Locating a desired minimum direct gap among crystals that contain germanium

I searched 9 crystals that contain germanium for a minimum direct gap of 1.7 eV within 0.1 eV. The minimum direct gap of each candidate was computed individually with LDA in GPAW 26.7.0. The crystal structures were relaxed beforehand with a different method, PBE. The candidates and their known mean atomic masses are as follows.

```
candidate  structure  mean atomic mass (u)
ZnCdGe2O6         R3                 41.90
GeSn3O8         P2/m                 46.40
SiGeO4          Pnc2                 27.45
Si3Ge3N8        Imm2                 29.59
Si5Ge           P3m1                 35.51
Si2GeSnO8         P1                 31.29
GeSnTeSe         R3m                 99.48
Zn2GeO3         P3m1                 41.90
Li2WGeO6         R-3                 36.63
```

Earlier results for crystals that contain germanium show that those with a higher mean atomic mass mostly have a smaller minimum direct gap, and I used this to guide the choice. A first calculation for Si2GeSnO8 gave 2.9 eV. The value was too high. GeSn3O8 has a higher mean atomic mass (46.40 u) and gave 0.3 eV. A straight line through the last two results put the target at a mean atomic mass of about 38.26 u. Of the remaining candidates, Li2WGeO6 came nearest (36.63 u) and gave 3.0 eV. As the result was above the target, the next candidate needed a higher mean atomic mass. ZnCdGe2O6, with 41.90 u, gave 1.7 eV. Its value matches the target of 1.7 eV within the tolerance, so this is the crystal I was looking for.